For TiO2 (rutile), the question is which biaxial strain in the (001) plane gives a minimum direct gap of 1.87 eV within 0.01 eV. It is answered with LDA calculations, run in FLEUR. Structural relaxation had been done earlier, with PBEsol. Only the settings 0, +1.2, +2.4 and +3.6 % are available for runs.

The first run, at +3.6 %, gives 1.92 eV. The first run used a setting at one end of the available range, and its result was too high. Only settings on one side of it remain, so the next run uses +1.2 %, which gives 1.83 eV. A straight line through the last two runs reaches the target at about +2.3 %. The nearest available setting is +2.4 %, which gives 1.87 eV. This is within the tolerance of the target, so the search ends after three runs.